Determination of the pressure at which SiCO4 (Cmmm) attains a target volume per atom

It was to be determined at which pressure the volume per atom of SiCO4 (Cmmm) comes to 7.63 Å³ within 0.02 Å³. Calculations were performed with VASP at the PBE+D3(BJ) level. Only the settings 0, 1, 2 and 3 GPa can be used for the runs.

Initially, 0 GPa was used, and 7.75 Å³ was obtained. So far the result is too high. It is known that pressure lowers the volume per atom. Accordingly, 1 GPa is chosen as the next setting, and 7.63 Å³ is obtained. The target of 7.63 Å³ is thus met within the tolerance, and the search is ended after two runs.